Biaxial strain in its plane as a handle on the mean nearest-neighbour distance of Nb2PdSe3S3 (single layer)

In this exercise, the biaxial strain in its plane is varied until the mean nearest-neighbour distance of Nb2PdSe3S3 (single layer) lies within 0.001 Å of 2.444 Å. The mean nearest-neighbour distance is calculated with PBEsol in VASP 6.6.1. Runs can only be set up at the following settings: 0, +1.2, +2.4 and +4.8 %.

At +1.2 %, the first run gives 2.437 Å. So far the result is too low, and it is known that stretching a crystal usually moves its atoms apart. The search therefore continues with +2.4 % and obtains 2.443 Å. Since this is within the tolerance, no further runs are needed. In total the search took two runs.